The question here is which of the 12 crystals that contain tantalum comes to a maximum zone-centre phonon frequency without LO shift of 440.67 cm⁻¹, to within 20.00 cm⁻¹. Calculations are done one candidate at a time, with PET-OMat-S in UPET.

The candidates and their mean nearest-neighbour distances, as obtained in earlier calculations, are as follows:

| candidate | mean nearest-neighbour distance (Å) |
|---|---|
| Ta4NbCrC4 (C2/m) | 2.1553 |
| TiTaW2 (Cmm2) | 2.7467 |
| TaCr4C5 (R-3m) | 2.0717 |
| ZrTaNb2Si8 (C222) | 2.5892 |
| TaNbVSi6 (P2) | 2.5387 |
| TaRuO4 (Cmmm) | 2.0133 |
| TaNbCo12Mo2 (P-6m2) | 2.4960 |
| TaNiN2 (P-6m2) | 2.1619 |
| TaFePb2O6 (Fm-3m) | 2.1529 |
| HfTa3Si4 (Pm) | 2.5377 |
| TaVO4 (Pmmm) | 1.9918 |
| TaVC2 (R3m) | 2.0029 |

Earlier work on crystals that contain tantalum suggests that their mean nearest-neighbour distances and maximum zone-centre phonon frequencies without LO shift mostly move in opposite directions, a larger mean nearest-neighbour distance going with a lower maximum zone-centre phonon frequency without LO shift. That guided the selection here.

1. Starting with Ta4NbCrC4, the calculated maximum zone-centre phonon frequency without LO shift is 705.32 cm⁻¹.
2. As the result exceeds the target, the next candidate has a larger mean nearest-neighbour distance. HfTa3Si4 (2.5377 Å) yields 435.61 cm⁻¹.

This crystal is therefore the one sought, and the search ends here.